### Search among crystals of space group Pm-3n for a crystal with a specified Debye temperature

We searched 9 crystals of space group Pm-3n for a crystal whose Debye temperature equals 383.1 K to within 6.0 K, calculating one candidate at a time with MACE-MPA-0 in MACE. Known values of the mean atomic mass for all candidates were as follows.

```
candidate  mean atomic mass (u)
NiMo3                        87
Fe3As                        61
Ta3Pd                       162
MnW3                        152
Hf3Pt                       183
Nb3Cd                        98
TcW3                        162
PtW3                        187
Mn3Si                        48
```

The choice was guided by earlier results for crystals of space group Pm-3n, in which a higher mean atomic mass mostly went with a lower Debye temperature.

A first calculation for MnW3 yielded a Debye temperature of 289.9 K. The result was too low, so a crystal with a lower mean atomic mass was chosen next: Nb3Cd, with a mean atomic mass of 98 u. It gave 303.4 K. As the last result was too low, the search moved to a lower mean atomic mass and took Fe3As (61 u), giving 380.4 K. This crystal met the requirement, and the search ended after three runs.